**Target Fermi velocity for WMo (Cmmm): search over the biaxial strain in the (100) plane**

This section finds the biaxial strain in the (100) plane that gives WMo (Cmmm) a Fermi velocity of 7.75 ×10⁵ m/s. The tolerance is 0.03 ×10⁵ m/s. LDA calculations in Quantum ESPRESSO are used. The choice of setting is limited to 0, +0.8, +1.6 and +2.4 %.

At 0 %, the first run gives 7.91 ×10⁵ m/s.

The search started at an end of the range. That result is too high. The remaining settings all lie on one side. We run +1.6 % next and obtain 7.70 ×10⁵ m/s.

The results at 0 % and +1.6 % bracket the target. We run at +0.8 % and get 7.84 ×10⁵ m/s.

The search ends without a match. The target of 7.75 ×10⁵ m/s sits between the results for +0.8 % and +1.6 %. These settings are adjacent, and neither result is close enough. The best is +1.6 %, giving 7.70 ×10⁵ m/s. Interpolating linearly gives an estimate of about +1.31 %.

The table below lists all runs in the order they were made.

\begin{tabular}{lr}
\hline
strain (\%) & mean Fermi velocity (×10⁵ m/s) \\
\hline
0 & 7.91 \\
1.6 & 7.70 \\
0.8 & 7.84 \\
\hline
\end{tabular}